### PbS (rock salt): reaching a target density by varying the biaxial strain in the (001) plane

We want to find the biaxial strain in the (001) plane at which the density of PbS (rock salt) reaches 7.54 g/cm³, within 0.02 g/cm³. To answer this, we run PBE calculations in GPAW. Keep in mind that runs are possible at -1.5, -0.75, 0, +0.75 and +1.5 % and at no other settings.

A first run at 0 % gives a value of 7.36 g/cm³. We know that stretching a crystal usually lowers its density. With the current value too low, this points to -0.75 % as the next setting, and the run there gives 7.46 g/cm³.

A linear estimate from the last two runs points to about -1.35 %. The nearest setting we can use is -1.5 %, and it gives 7.55 g/cm³. This is within the tolerance, so the search ends here.